We look for the pressure that gives Sb (Pm-3m) a Fermi velocity of 15.980 ×10⁵ m/s, within 0.010 ×10⁵ m/s. Each run is a PBE calculation in Quantum ESPRESSO. Runs were possible at a fixed set of settings only. These were 0, 0.5, 1 and 1.5 GPa.

The search begins at 0 GPa, with a result of 15.912 ×10⁵ m/s. A value that is too low at an end of the range leaves just one direction to go. So the search moves to 1 GPa. This run gives 16.050 ×10⁵ m/s. A straight line through the last two runs hits the target at about 0.49 GPa. The nearest available setting is 0.5 GPa. It gives 15.982 ×10⁵ m/s. Done. At 0.5 GPa, we get 15.982 ×10⁵ m/s. In total, the search needed three runs.